Which of the crystals of three elements has the wanted maximum zone-centre phonon frequency without LO shift

The aim is to find, among 14 crystals of three elements, one with a maximum zone-centre phonon frequency without LO shift of 669 cm⁻¹ (tolerance 20 cm⁻¹). Each candidate is calculated in turn with PET-MAD-S 1.6 in UPET. Each candidate already has a calculated mean nearest-neighbour distance from earlier work. These are the values:

<table>
<tr><th>candidate</th><th>structure</th><th>mean nearest-neighbour distance (Å)</th></tr>
<tr><td>Pb2SbI</td><td>P4/mmm</td><td>3.244</td></tr>
<tr><td>LiYF4</td><td>R-3m</td><td>2.222</td></tr>
<tr><td>Cd2TeSe</td><td>P-4m2</td><td>2.720</td></tr>
<tr><td>AlAuSn2</td><td>P-3m1</td><td>2.765</td></tr>
<tr><td>In3AsP2</td><td>C222</td><td>2.573</td></tr>
<tr><td>W2MoO9</td><td>P-3m1</td><td>1.893</td></tr>
<tr><td>Cd2SeS</td><td>R-3m</td><td>2.765</td></tr>
<tr><td>Zr2N2O</td><td>P2_1/m</td><td>2.081</td></tr>
<tr><td>Li2CdSb</td><td>Heusler</td><td>2.929</td></tr>
<tr><td>Pb5Se4S</td><td>Immm</td><td>3.053</td></tr>
<tr><td>SiGeSn2</td><td>C222</td><td>2.793</td></tr>
<tr><td>In8AsN7</td><td>Cm</td><td>2.186</td></tr>
<tr><td>ZrSi3Ge4</td><td>Cm</td><td>2.443</td></tr>
<tr><td>YSc2N3</td><td>P4/mmm</td><td>2.254</td></tr>
</table>

Earlier results for crystals of three elements show that those with a larger mean nearest-neighbour distance mostly have a lower maximum zone-centre phonon frequency without LO shift. That guides the choice here.

First candidate: Pb2SbI, with a maximum zone-centre phonon frequency without LO shift of 101 cm⁻¹.

Too low, so next a crystal with a smaller mean nearest-neighbour distance: YSc2N3 (2.254 Å), which gives 622 cm⁻¹.

A linear estimate through the last two runs gives about 2.165 Å in mean nearest-neighbour distance. The closest candidate not yet run is In8AsN7, at 2.186 Å. It gives 578 cm⁻¹.

Contrary to the rule of thumb, In8AsN7 lands further from the target, so more than mean nearest-neighbour distance matters. Since the value is too low, a smaller mean nearest-neighbour distance is needed. Zr2N2O, with 2.081 Å, gives 682 cm⁻¹.

That is close enough to 669 cm⁻¹ to be within the tolerance, so this crystal is the one sought.